### Setting the in-plane stress of In2CdSe4 (I-42m) by varying the biaxial strain in the (001) plane

For In2CdSe4 (I-42m), we look for the biaxial strain in the (001) plane that brings the in-plane stress to −0.632 GPa, within 0.100 GPa. The runs are done with PBEsol in GPAW. Runs can only be done at -2.4, -1.2, +1.2 and +2.4 %. Nothing in between is available.

The search begins at −2.4 %, with a result of −1.465 GPa. We know that more stretching needs more tensile stress. With the value so far too low, the next setting to try is +1.2 %. It gives 0.613 GPa. A straight line through the last two runs reaches the target at about −1.0 %. The nearest available setting is −1.2 %, which gives −0.690 GPa. The target of −0.632 GPa is met within the tolerance, and the search finishes after three runs.